Target: volume per atom equal to 17.30 Å³ within 0.40 Å³, among 10 crystals that contain hafnium. Method rev-vdW-DF2, code VASP 6.6.1, one candidate per run.

Candidates with their known mean atomic mass:

```
candidate           mean atomic mass (u)
HfPdS4 (P2/m)                         69
HfWTe4 (P-6m2)                       145
HfN (rock salt)                       96
HfSnTe2S2 (P2/m)                     103
ZrHfS4 (P3m1)                         66
HfPdSe4 (P2/m)                       100
Zr3HfSi4 (Pm)                         71
HfSnPbC (R3m)                        129
Hf2GaC (P6_3/mmc)                    110
Hf2TiTe2Se4 (P3m1)                   108
```

In crystals that contain hafnium, the mean atomic mass and volume per atom have mostly moved together in earlier results: a higher mean atomic mass, a larger volume per atom. That is used to pick the next candidate.

1. The calculated volume per atom of HfSnPbC, the first candidate, is 23.26 Å³.
2. The result is too high. HfPdSe4, whose mean atomic mass is 100 u and so lower, gives 22.67 Å³.
3. Too high. Moving to a lower mean atomic mass, I ran Zr3HfSi4 (mean atomic mass 71 u) and got 17.44 Å³.

This crystal meets the target within the tolerance. Total: three runs.